### Mean nearest-neighbour distance across crystals that contain sulfur

Among 12 crystals that contain sulfur, I searched for one with a mean nearest-neighbour distance of 2.67 Å, within 0.02 Å. The calculations used PBEsol in VASP 6.6.1, one candidate per run. For all candidates, the mean atomic mass is known beforehand:

| candidate | structure | mean atomic mass (u) |
|---|---|---|
| Bi4P4TeS5 | P2/m | 89 |
| In4TeSeS2 | Fmm2 | 91 |
| Na2HgS2 | I4/mmm | 62 |
| ZrPtTe2S2 | Cm | 101 |
| Li2GeS3 | Cc | 30 |
| KLiS2 | P6_3/mmc | 28 |
| Cd4Te2SeS | Pmm2 | 102 |
| SrZrS2F2 | P4mm | 47 |
| TlFeNiTeS | C222_1 | 96 |
| Mn2ZnS4 | spinel | 43 |
| SrBi2S6 | P-31m | 78 |
| Cs4SnTe2S2 | Cmm2 | 108 |

Earlier results tell us something about crystals that contain sulfur. When the mean atomic mass is higher, the mean nearest-neighbour distance is mostly larger too. I relied on that. I started with In4TeSeS2, which gives 2.77 Å. The value is too high. Next came SrBi2S6, with a lower mean atomic mass of 78 u. That gives 2.66 Å. That matches the target of 2.67 Å. The search ends with this crystal, after two runs.